Target density for SiGe (wurtzite): search over share of Si replaced by Sn

Calculations with LDA in VASP 6.6.1 are used to determine the share of Si replaced by Sn at which the density of SiGe (wurtzite) equals 3.99 g/cm³, within 0.08 g/cm³. Calculations are available only at the following settings: 0, 33.3, 50, 83.3 and 100 %.

The search starts at 83.3 %, with a result of 5.47 g/cm³. The result exceeds the target. To establish the direction, a second run is made at 100 %. It gives 5.65 g/cm³. The step went the wrong way, so the search turns to 50 %, on the opposite side. The result is 5.00 g/cm³. Moving further in the same direction, the next run at 33.3 % gives 4.71 g/cm³, since the last step was not sufficient. Not far enough yet, though in the right direction. At 0 %, further along, the result is 3.97 g/cm³. This is within the tolerance, and the search was stopped after five runs.